This entry seeks a crystal with a band gap of 3.34 eV, within 0.10 eV, among 14 crystals that contain oxygen. Each candidate is calculated in turn with PBEsol, using GPAW 26.7.0.

For each candidate, the formation energy has already been calculated. The values are as follows.

| candidate | structure | formation energy (eV/atom) |
|---|---|---|
| Sr3P2O8 | R-3m | -2.948 |
| MgPbSb4O12 | P-31m | -1.633 |
| ZrSnO4 | I4_1md | -2.585 |
| TiNiO3 | R-3 | -2.111 |
| ScBiO3 | R3m | -2.394 |
| BaSnTeO2 | P4/mmm | -1.135 |
| Mg3ZnGe2O8 | R-3m | -2.187 |
| AlFeBi2O6 | Fm-3m | -1.560 |
| Y2Ge2O7 | Fd-3m | -2.741 |
| Ba3SrTa2O9 | P-3m1 | -3.035 |
| Ni2TeO | P3m1 | -0.240 |
| ZrHfSiPbO8 | I-4m2 | -2.548 |
| HfTi2SiO8 | Pmmm | -2.965 |
| RbNaTiO3 | C2/c | -2.474 |

In earlier results for crystals that contain oxygen, those with a higher formation energy have mostly shown a smaller band gap. The search makes use of this.

1. The first candidate is TiNiO3, with a band gap of 0.80 eV.
2. With the result below the target, Ba3SrTa2O9 follows, having a formation energy of -3.035 eV/atom, which is lower. Its result is 3.41 eV.

As the value meets the target of 3.34 eV within the tolerance, the search ends with this crystal.